The aim here is to find the biaxial strain in the (001) plane at which the volume per atom of Ca4SbPO (I4mm) reaches 22.982 Å³, to within 0.040 Å³. This was done with calculations using PBEsol in Quantum ESPRESSO. In practice, runs were possible at the following settings and no others: -0.8, 0, +0.8 and +1.6 %.

Starting at 0 % gives a value of 23.222 Å³. It is known that stretching a crystal usually gives it more volume. As the result up to this point was too high, this pointed towards −0.8 %, which gave 22.961 Å³. The result is within the tolerance of the target, so the search finished after two runs. An interpolation between the runs suggests that exactly 22.982 Å³ corresponds to about −0.736 %.